Finding the pressure that gives SiSnPb2Sb4 (I-4) a chosen lattice parameter c

The aim is to find the pressure giving SiSnPb2Sb4 (I-4) a lattice parameter c of 6.3364 Å, accurate to 0.0070 Å. Each run is a PET-MAD-S 1.6 calculation in UPET 0.3.1. The set of possible runs is fixed: 0, 1.5, 3 and 4.5 GPa.

Starting at 0 GPa, the result is 6.3910 Å.

As pressure usually shortens the lattice parameters, and the result so far is too high, 3 GPa is tried next. It yields 6.2883 Å.

Drawing a straight line through the last two results puts the target at roughly 1.6 GPa. We therefore run at 1.5 GPa, the closest setting available, and get 6.3369 Å.

The result lies within the tolerance, which ends the search after three runs.